We want the maximum zone-centre phonon frequency without LO shift of Zr2SN2 (P-3m1) to come to 602.83 cm⁻¹, give or take 1.00 cm⁻¹, and we look for the biaxial strain in the (11-20) plane that does this. Each run is a PBEsol calculation in VASP. Keep in mind that runs are possible only at -2.4, -1.2, 0, +1.2 and +2.4 %.

We begin with 0 %, which gives 592.76 cm⁻¹. Since the result is too low and one run gives no direction, we add a run at -2.4 %. It gives 602.71 cm⁻¹. Since this lies within the tolerance, we stop here.